Which of these 10 chlorine-doped crystals that contain sulfur has a change in volume per atom of 1.3 %, within 0.1 %? The change in volume per atom is calculated with GFN1-xTB in tblite 0.8.0, one candidate at a time.

Earlier calculations already give the distance to the site's neighbours for every candidate, as listed here.

```
candidate  crystal structure                                                                defect  mean distance to neighbours (Å)
WMoSe2S2                P3m1  Cl-doped, +1.5% biaxial strain in the (0001) plane, cell of 24 atoms                             2.53
WSeS                  P6_3mc                                            Cl-doped, cell of 24 atoms                             2.59
W2SeS3                  P3m1                                            Cl-doped, cell of 24 atoms                             2.65
Nb3S4                 P6_3/m                                            Cl-doped, cell of 28 atoms                             2.75
ZrSeS                   Imma                                            Cl-doped, cell of 24 atoms                             2.83
ZrW3S8                 P-6m2                                            Cl-doped, cell of 36 atoms                             2.63
W3MoSe5S3               P3m1                                            Cl-doped, cell of 36 atoms                             2.67
W2Mo2SeS7                 Cm                                            Cl-doped, cell of 24 atoms                             2.73
TiS                  WC type                                            Cl-doped, cell of 54 atoms                             2.82
PtS                 P4_2/mmc  Cl-doped, −0.75% biaxial strain in the (001) plane, cell of 32 atoms                             2.42
```

In earlier results for chlorine-doped crystals that contain sulfur, the ones with a larger distance to the site's neighbours mostly had a larger change in volume per atom as well. This serves as a guide for the search.

The search starts with Cl-doped WSeS, which gives 0.2 %.

The value falls short, so the search turns to Cl-doped W2Mo2SeS7, whose distance to the site's neighbours is larger at 2.73 Å. Its result is 1.3 %.

This is the crystal that was being looked for, so the search ends here.